Which of the crystals of three elements comes closest to the target formation energy

We have been working through 16 crystals of three elements to find one with a formation energy of -0.871 eV/atom, within 0.100 eV/atom, by calculating the formation energy of each candidate in turn with PBEsol in SIESTA.

Previous calculations provide the mean nearest-neighbour distance for all candidates, which are summarised in the table that follows.

| candidate | mean nearest-neighbour distance (Å) |
|---|---|
| ZrSiC2 (P-4m2) | 2.004 |
| MgPt2W (P4/mmm) | 2.758 |
| In7Au4Sn (P-43m) | 2.845 |
| Cu2AgAu (P3m1) | 2.589 |
| GaPt2W (Heusler) | 2.713 |
| Zr3TiN4 (Pm-3m) | 2.248 |
| ZrNiGe2 (P4/nmm) | 2.562 |
| TiMoN2 (P-3m1) | 2.131 |
| MgPbS2 (P3m1) | 2.561 |
| CaBe3O4 (P-62c) | 1.678 |
| AlGaO3 (R3m) | 1.892 |
| SrCuGe3 (I4mm) | 2.625 |
| TiGeO3 (cubic perovskite) | 2.081 |
| In2SbAs (P3m1) | 2.697 |
| TiNbO4 (Pmma) | 1.893 |
| W2MoSe9 (Cmmm) | 2.451 |

Since earlier work on crystals of three elements found that a larger mean nearest-neighbour distance usually accompanies a higher formation energy, the candidates were chosen with this in mind. The search opened with Zr3TiN4, which gave -2.154 eV/atom. Since the value lay below the target, the next candidate was SrCuGe3, which has a larger mean nearest-neighbour distance of 2.625 Å, and its calculation returned -0.398 eV/atom. Drawing a straight line through the two most recent results points to a mean nearest-neighbour distance of roughly 2.523 Å. Among the candidates left, MgPbS2 lies closest, at 2.561 Å, and its calculation returned -0.858 eV/atom. The search therefore stopped with this crystal as the one being looked for.